# Lattice parameter c of Sn2Pb3Te3Se2 (Imm2) as a function of share of Se replaced by S

This search varies the share of Se replaced by S for Sn2Pb3Te3Se2 (Imm2). The target is a lattice parameter c of 4.3222 Å, give or take 0.0030 Å. The calculations use LDA in CP2K. We can run at 0, 25, 50, 75 and 100 %. No other settings are possible.

At 100 %, the first run yields 4.2879 Å. The first run at an extreme setting gave a value that was too low. This leaves settings on one side only. We therefore try 75 %. The result is 4.3036 Å. A linear estimate from the last two runs points to about 45 %. We run at 50 %, the closest setting available. The result is 4.3216 Å. This is close enough to the target of 4.3222 Å. The search is complete.